## Search over strain along [111] under uniaxial stress for a chosen transverse strain of Mg2CdAg (Heusler)

This search looks for the strain along [111] under uniaxial stress that brings the transverse strain of Mg2CdAg (Heusler) to 0.14 %, to within 0.02 %, using PET-MAD-S 1.6 calculations in UPET. The set of permitted settings is limited to -2, -1, +1 and +2 %.

The initial run is made at -2 % and gives 0.27 %. +1 % is chosen next because the value is too high and a crystal that is stretched in one direction usually shrinks across it. The calculation returns -0.11 %.

The linear estimate from the last two runs is about -1.0 %. The run at -1 %, the closest available setting, gives 0.13 %. That lies within the tolerance, which ends the search.